Search among films with (010) faces for a target surface energy

The aim was to find which of 12 films with (010) faces had a surface energy of 0.4 J/m², within 0.1 J/m². The surface energy was calculated for one candidate at a time with PET-OMat-S+D3(BJ) in UPET 0.3.1. The table below lists the mean nearest-neighbour distance of each candidate, taken from earlier calculations.

| candidate | crystal structure | film | mean nearest-neighbour distance (Å) |
|---|---|---|---|
| SnSiO4(010) | P2_1/c | 4.6 Å | 1.771 |
| Al2BAs3(010) | Imm2 | 5.7 Å | 2.253 |
| Y2AlGaN4(010) | Cm | 3.5 Å | 1.914 |
| Sc3Al2N5(010) | Immm | 6.6 Å | 2.105 |
| Al4As3P(010) | Cm | 9.9 Å | 2.394 |
| CsRbSiI5Br(010) | Imm2 | 7.9 Å | 2.876 |
| Al3InSb2P2(010) | Cm | 6.3 Å | 2.448 |
| Nb2AsP(010) | Pc | 9.6 Å | 2.510 |
| GaIn2SbAs2(010) | Imm2 | 12.9 Å | 2.571 |
| Si2N2O(010) | Cmc2_1 | 11.1 Å | 1.656 |
| Al2InSbAs2(010) | Imm2 | 4.2 Å | 2.509 |
| LiAuTe4(010) | P2/c | 13.1 Å | 2.695 |

Earlier results for films with (010) faces showed that those with a larger mean nearest-neighbour distance mostly had a lower surface energy. This guided the choice of candidates. The search began with Nb2AsP(010), which gave 2.5 J/m². Being too high, the result pointed to a larger mean nearest-neighbour distance. LiAuTe4(010) (2.695 Å) was calculated next and gave 0.5 J/m². This crystal met the target within the tolerance, so the search ended here.